Calculations with PBE in the unnamed plane-wave code are used to find at which thickness of a film with (110) faces the mean nearest-neighbour distance of SnSe2 (I-42d) comes to 2.5449 Å, within 0.0020 Å. Runs could be performed at 8.9, 13.4, 17.8 and 22.3 Å and at no other settings.

Starting at 17.8 Å, the value obtained is 2.5368 Å. With the result too low and no direction yet known, a second run is made at 22.3 Å, giving 2.5446 Å. The result falls within the tolerance, which concluded the search.